Searching crystals that contain carbon for a given density

Which of these 9 crystals that contain carbon has a density of 8.89 g/cm³, within 0.30 g/cm³? Each candidate is calculated in turn, with PBEsol in VASP. Candidates and their known mean atomic mass:

```
candidate          mean atomic mass (u)
ZrSi3C4 (R3m)                     27.94
SmB5C (P4mm)                      30.92
RbTi2PC (P4mm)                    44.84
ZrHf3Nb2C3N3 (Pm)                 74.21
Si2Ge3Sn2C (Amm2)                 65.44
Si5SnPbC5 (P3m1)                  43.87
TiTa2NbC4 (P2/m)                  68.84
HfW3C2N2 (Pmm2)                   97.76
LaNiC2 (Amm2)                     55.41
```

Earlier results for crystals that contain carbon show a trend. Those with a higher mean atomic mass mostly have a higher density. This guides the choice.

1. Start with Si2Ge3Sn2C. Result: 5.11 g/cm³.
2. Too low. Next comes a crystal with a higher mean atomic mass, HfW3C2N2 (97.76 u). Result: 15.31 g/cm³.
3. From the last two results, a straight line gives a mean atomic mass of about 77.42 u. The candidate ZrHf3Nb2C3N3, at 74.21 u, is nearest. It gives 10.71 g/cm³.
4. A straight line through the last two results puts the target at a mean atomic mass of about 64.89 u. Of the candidates left, TiTa2NbC4 comes nearest, at 68.84 u. It gives 10.65 g/cm³.

The search ends without a match. The results so far and the search rule place the wanted mean atomic mass between 65.44 u and 68.84 u. No untried candidate has a mean atomic mass in that range. The closest result was that of TiTa2NbC4, at 10.65 g/cm³.